Finding the biaxial strain in the (110) plane that gives Si3Ge (P-4m2) the wanted density

For Si3Ge (P-4m2), I look for the biaxial strain in the (110) plane that brings the density to 3.080 g/cm³, with a tolerance of 0.007 g/cm³. Each run is an r2SCAN calculation in GPAW. The settings at which I am able to carry out runs are 0, +1.2, +2.4 and +3.6 %.

A run at +3.6 % comes first, and it yields 2.993 g/cm³. My result is too low at this point. Since stretching a crystal usually lowers its density, the next setting should be +2.4 %. It gives 3.036 g/cm³. A linear estimate based on the last two runs gives about +1.2 %. Since +1.2 % is the nearest setting available, I run it and find 3.081 g/cm³. This result lies within the tolerance of the target value, so no further run is needed.